Using PBE in Quantum ESPRESSO 7.5, the pressure was adjusted from run to run to bring the density of HfO2 (Pnma) to 11.79 g/cm³, within 0.01 g/cm³. The available settings are limited to 0, 1.5, 3 and 4.5 GPa.

Starting at 0 GPa, the value obtained is 11.56 g/cm³.

The value so far is too low. Since pressure raises the density, the next run used 1.5 GPa, which gave 11.64 g/cm³.

Drawing a straight line through the last two results puts the target near 4.3 GPa. At 4.5 GPa, the nearest setting available, the value is 11.79 g/cm³.

This is within the tolerance of the target, so the search ends here.